Which of 10 crystals that contain indium has a longitudinal speed of sound of 7.65 km/s, within 0.20 km/s? We calculate the longitudinal speed of sound with PET-OMAD-S+D3(BJ) in UPET, one candidate at a time. The table gives the known mean atomic mass of each candidate.

```json
[
  {"candidate": "Al3InAs2N2 (C2)", "mean atomic mass (u)": 46.70},
  {"candidate": "Al4In3As4P3 (R3m)", "mean atomic mass (u)": 60.36},
  {"candidate": "AlInO3 (R3m)", "mean atomic mass (u)": 37.96},
  {"candidate": "Sc2Al3InN6 (Amm2)", "mean atomic mass (u)": 30.81},
  {"candidate": "Ga6InN7 (R3m)", "mean atomic mass (u)": 45.09},
  {"candidate": "AlGa7In4As6P6 (P1)", "mean atomic mass (u)": 67.07},
  {"candidate": "LuInN2 (I4_1/amd)", "mean atomic mass (u)": 79.45},
  {"candidate": "AlInBN3 (Cm)", "mean atomic mass (u)": 32.44},
  {"candidate": "Ga3In2P5 (R3m)", "mean atomic mass (u)": 59.37},
  {"candidate": "Sc2Al3InN6 (P-3m1)", "mean atomic mass (u)": 30.81}
]
```

In crystals that contain indium, a higher mean atomic mass usually comes with a lower longitudinal speed of sound, according to earlier results. The search relies on this. The search begins with AlGa7In4As6P6, whose longitudinal speed of sound is 4.85 km/s. That is too low, so the next candidate has a lower mean atomic mass: AlInO3, at 37.96 u. It gives 7.34 km/s. The linear estimate from the last two results is a mean atomic mass of about 34.34 u. The nearest remaining candidate is AlInBN3, at 32.44 u, which gives 7.90 km/s. After three runs, no candidate remains in the expected range. Judging by the results and the rule behind the search, the wanted crystal should have a mean atomic mass between 32.44 u and 37.96 u. No untried crystal lies there. The closest result comes from AlInBN3, with 7.90 km/s.